The question was which of 11 films with (010) faces would give an ionisation energy of 5.665 eV, with a tolerance of 0.050 eV. Candidates were calculated one after the other with PBEsol in VASP. Structural relaxation had been carried out earlier with PBE, and the relaxed structures were used as given. Earlier calculations had given the band gap for every candidate. The values were as follows.

| candidate | crystal structure | film | band gap (eV) |
|---|---|---|---|
| Si2Sn(010) | Imm2 | 12.4 Å, H-capped | 0.537 |
| BaAg2SnSe4(010) | I222 | 11.6 Å | 1.049 |
| TeO2(010) | P2_12_12_1 | 5.1 Å | 3.025 |
| AlIn4As5(010) | Cm | 8.6 Å | 0.928 |
| Ga2Se3(010) | – | 12 Å, Se at the surface | 1.225 |
| Al4SbAsP2(010) | Cm | 4.1 Å | 1.922 |
| Si3Ge3SnC(010) | Cm | 3.8 Å | 0.701 |
| Al2AsP(010) | Cm | 4.0 Å | 2.039 |
| GeSnTeS(010) | Cm | 6.3 Å | 0.509 |
| HfO2(010) | Pca2_1 | 15.1 Å | 3.547 |
| LiPbIO(010) | C2/m | 10.1 Å | 2.566 |

The choice of the next candidate followed earlier results for films with (010) faces, in which a larger band gap was mostly accompanied by a higher ionisation energy.

1. Si3Ge3SnC(010) was taken first, and its ionisation energy came out at 4.946 eV.
2. Since the value was too low, the next candidate had a larger band gap. This was Al4SbAsP2(010), with a band gap of 1.922 eV, and it gave 5.696 eV.

This was the crystal in question, found after two runs.